Calculations with PET-OMat-S in UPET were used to establish the biaxial strain in the (001) plane at which HfVO4 (Pc) attained a volume per atom of 10.687 Å³, with a tolerance of 0.020 Å³. The grid of settings comprised -2, -1, 0, +1 and +2 % only.

The search began at 0 %, where the value was 10.912 Å³.

The run so far had given a value that was too high. The next setting, -2 %, was taken on the side indicated because stretching a crystal usually gives it more volume. It yielded 10.680 Å³.

The result met the target of 10.687 Å³ within the tolerance, so no further runs were made.